We search 13 crystals that contain selenium for one with a density of 5.24 g/cm³, within 0.20 g/cm³. Each candidate is calculated separately with AM05 in SIESTA 5.4.2. The mean atomic mass of each candidate is already known:

| candidate | structure | mean atomic mass (u) |
|---|---|---|
| Mg2SeSO2 | R3m | 31.9 |
| PbSe | NiAs type | 143.1 |
| Ge2SeS | R-3m | 64.1 |
| Sn3Te2Se | P-3m1 | 115.1 |
| Mg3Zn3Te5Se | P31m | 82.2 |
| Cd2SeS | Pmn2_1 | 84.0 |
| Hg2TeSe | R3m | 151.9 |
| NbCu3Se4 | P-43m | 74.9 |
| Hg3Te2Se | P-3m1 | 156.0 |
| Mg4Se3S | Pm-3m | 45.8 |
| Ge4Te2SeS | C2/m | 82.1 |
| Ag6SeC | P-6m2 | 92.3 |
| Cd4Te3Se | Cm | 113.9 |

Among crystals that contain selenium, mean atomic mass and density mostly rise together: a higher mean atomic mass tends to mean a higher density. This guides our choice.

1. First candidate: Ag6SeC, with 8.97 g/cm³.
2. The value is above the target. We move to a lower mean atomic mass and try Mg2SeSO2 (31.9 u), which gives 3.42 g/cm³.
3. From the last two results, a straight line gives about 51.7 u for the mean atomic mass. We take Mg4Se3S (45.8 u) and get 3.80 g/cm³.
4. A straight line through the last two results puts the target at a mean atomic mass of about 98.5 u. Of the remaining crystals, Cd2SeS comes nearest (84.0 u). It gives 5.19 g/cm³.

This is the crystal we wanted. We stop here.